Among 11 crystals of space group Fm-3m that contain oxygen, I'm looking for one whose shear modulus comes to 103 GPa, within 2 GPa. Method: MACE-MPA-0+D3(BJ) in MACE, one candidate per run.

We already have the volume per atom for all candidates from earlier calculations:

```
candidate  volume per atom (Å³)
ZrTiPb2O6                  13.4
Ba2TaAlO6                  12.8
Ca6SiGeO2                  21.0
Ba2TiPbO6                  14.3
Sr2HfGeO6                  12.4
Sr2SnPbO6                  14.6
BaSrTi2O6                  12.5
SrTi2PbO6                  12.2
LiLaSn2O6                  13.1
Ca2TiSnO6                  12.4
Ba2LaSbO6                  16.4
```

Among crystals of space group Fm-3m that contain oxygen, a larger volume per atom has mostly gone with a lower shear modulus in earlier results, so the search uses that as a guide.

I started with Sr2SnPbO6, which gives a shear modulus of 68 GPa. The result is below the target, so the next candidate should have a smaller volume per atom. SrTi2PbO6 has 12.2 Å³ and comes out at 103 GPa. So this crystal is the one, and no further candidates need checking.